The biaxial strain in the (0001) plane giving Zn3TeSeS (P3m1) a density of 4.904 g/cm³ (within 0.010 g/cm³) is sought. Each run uses PET-OMat-S in UPET. Runs are available only at -1.5, -0.75, 0, +0.75 and +1.5 %.

Initial setting −1.5 %, result 5.041 g/cm³.

−0.75 % was chosen next because stretching a crystal usually lowers its density and the value so far is too high. It gives 4.986 g/cm³.

Right direction, not far enough. Next at 0 %: 4.935 g/cm³.

Estimate by straight line: +0.46 %. Next run at +0.75 %: 4.885 g/cm³.

Neither 0 % nor +0.75 % gives a value within tolerance, although the target of 4.904 g/cm³ lies between the two results and no setting exists between them. +0.75 % is nearer, at 4.885 g/cm³. Interpolated setting for the target: about +0.46 %.